Finding a chosen band gap in one of the crystals that contain cadmium

Goal: find among 13 crystals that contain cadmium one with a band gap of 3.1 eV within 0.1 eV. Candidates are calculated one after another using r2SCAN in VASP 6.6.1. Before these calculations, the geometries were relaxed with PBEsol. Each candidate's mean atomic mass is known in advance:

<table>
<tr><th>candidate</th><th>mean atomic mass (u)</th></tr>
<tr><td>Y3AlCdS7 (P6_3)</td><td>53</td></tr>
<tr><td>Mg2CdP2 (P-4m2)</td><td>45</td></tr>
<tr><td>Cd6TeS5 (P3m1)</td><td>80</td></tr>
<tr><td>Zn2CdTe3 (I-4m2)</td><td>104</td></tr>
<tr><td>CdHgTeSe (P3m1)</td><td>130</td></tr>
<tr><td>CdHgSn2Te4 (Cm)</td><td>133</td></tr>
<tr><td>Cd3SeS2 (P31m)</td><td>80</td></tr>
<tr><td>Y2Cd3Pb3 (P-6m2)</td><td>142</td></tr>
<tr><td>Al2CdS4 (spinel)</td><td>42</td></tr>
<tr><td>CdCu2SnSe4 (I-42m)</td><td>84</td></tr>
<tr><td>SrCdO2 (P4/mmm)</td><td>58</td></tr>
<tr><td>MgZnCd2Te4 (P-42m)</td><td>103</td></tr>
<tr><td>MgCd4S5 (I-4m2)</td><td>63</td></tr>
</table>

Known trend for crystals that contain cadmium: as mean atomic mass rises, band gap mostly falls. The choice of candidates follows this.

1. Y3AlCdS7 is calculated first. It gives 2.7 eV.
2. Too low. So the next pick has a lower mean atomic mass. Al2CdS4, with 42 u, gives 3.0 eV.

The target was 3.1 eV. This crystal meets it. No further candidates are needed.